### Which of the crystals that contain gallium has the desired density?

The task is to find, among 13 crystals that contain gallium, a crystal with a density of 3.561 g/cm³, give or take 0.100 g/cm³. Calculations with PET-MAD-S 1.6, carried out in UPET, are made for one candidate after another. The following table gives the known mean atomic mass of each candidate.

\begin{tabular}{lrr}
\hline
candidate & structure & mean atomic mass (u) \\
\hline
Li3Ga2 & R-3m & 32.1 \\
Al2GaSbAs2 & I-4m2 & 65.9 \\
AlGaIn3Sb3N2 & Cm & 83.4 \\
Ga6SbAs3PN & Cm & 67.5 \\
GaIn3P4 & I-43m & 67.3 \\
Ga5As2P3 & I-4m2 & 59.1 \\
GaInP2 & R-3m & 61.6 \\
Ga2PN & Pmc2\_1 & 46.1 \\
Li4GaBSb2 & R-3m & 44.0 \\
Na2GaBC2 & P-6m2 & 25.1 \\
Ga6Sb5As & Cm & 91.8 \\
Ga2InSbAs2 & Imm2 & 87.6 \\
GaCu6Sn & Pmm2 & 71.2 \\
\hline
\end{tabular}

Since earlier results for crystals that contain gallium show that a higher mean atomic mass mostly goes with a higher density, the mean atomic mass of each candidate serves as a guide in choosing which one to try.

Taking Ga2InSbAs2 first, we obtain 5.496 g/cm³. Since the value lies above the target, we turn to a crystal with a lower mean atomic mass, namely GaInP2 with 61.6 u, and obtain 5.475 g/cm³. Because the last value is too high, the next candidate should have a lower mean atomic mass. Li3Ga2, at 32.1 u, is chosen and yields 3.543 g/cm³. With that, the search is over, since this crystal matches the target within the tolerance after three runs.